# Search over biaxial strain in the (0001) plane for a target in-plane stress in Ge2Sn4Te5Se (P3m1)

The biaxial strain in the (0001) plane is sought at which Ge2Sn4Te5Se (P3m1) has an in-plane stress of 0.999 GPa (tolerance 0.200 GPa). Runs are done with PBE in GPAW. Runs can only be made at the following settings: -3, -1.5, +1.5 and +3 %.

A first run at -3 % gives a value of -2.175 GPa.

Status: the value is too low. It is known that more stretching needs more tensile stress. Setting -1.5 % lies on the side this indicates, and its result is -1.058 GPa.

The last two runs, joined by a straight line, point to roughly +1.3 %. Run at +1.5 %: 0.998 GPa.

This agrees with the target within tolerance, which ends the search.